The question now is which of 15 crystals that contain iron has a net spin moment per atom of 1.5 μB, to within 0.1 μB. I calculate the net spin moment per atom with LAK in VASP 6.6.1, one candidate at a time. The table below lists the density of states near the Fermi level of every candidate, taken from earlier calculations.

```
candidate         structure  DOS within 0.2 eV of the Fermi level (states/eV per atom)
FeCo3            Cu3Au type                                                      0.541
LaFeO3     cubic perovskite                                                      0.198
Fe3Si            Cu3Au type                                                      0.331
BiFeO3     cubic perovskite                                                      0.197
Fe3Pd2Pt             P4/mmm                                                      0.592
FeO               rock salt                                                      0.606
Fe3Co2Pt             P4/mmm                                                      0.461
Sr2FeSnO6             Fm-3m                                                      0.145
FePd3            Cu3Au type                                                      0.517
FePt3            Cu3Au type                                                      0.508
Fe2NiSn               F-43m                                                      0.392
Fe2Ni          antifluorite                                                      0.646
Ba2TaFeO6            P4/mmm                                                      0.069
Fe2PtSn               F-43m                                                      0.399
FeNi2Pt                C2/m                                                      0.878
```

Among crystals that contain iron, a higher density of states near the Fermi level has mostly gone with a larger net spin moment per atom in earlier results, so I let that steer the search.

I start with Ba2TaFeO6, whose net spin moment per atom comes out at 0.5 μB. That is too low, so I turn to a crystal with a higher density of states near the Fermi level: Fe2PtSn, at 0.399 states/eV per atom. It gives 1.5 μB. The result lies within the tolerance of the target, which makes this the crystal I wanted.